This search looks for the pressure that gives TiCu (WC type) a lattice parameter a of 2.6919 Å, within 0.0010 Å. All runs use MACE-MPA-0 in MACE. Only a fixed set of settings is available for runs, namely 0, 1.5, 3 and 4.5 GPa.

Our first run is at 0 GPa, with a result of 2.7028 Å.

So far the result is too high. The physics helps here: pressure usually shortens the lattice parameters. Following that, we go to 1.5 GPa, which gives 2.6925 Å. With 2.6925 Å at 1.5 GPa, we are within range of 2.6919 Å. The search needed two runs.